We searched for the biaxial strain in the (001) plane that brings the in-plane stress of Ti4VCN4 (Immm) to −5.5 GPa within 1.0 GPa, calculating each setting with PBEsol in Quantum ESPRESSO. The available runs are restricted to -1.6, -0.8, +0.8 and +1.6 %, and intermediate settings were not computed.

A first calculation at +1.6 % yields 9.6 GPa. So far the result is too high. Because more stretching needs more tensile stress, the search continued with +0.8 % and obtained 5.0 GPa. A straight line through the last two runs reaches the target at about −1.03 %. The nearest available setting is −0.8 %, which gives −5.3 GPa. This is within the tolerance, which ends the search after three runs.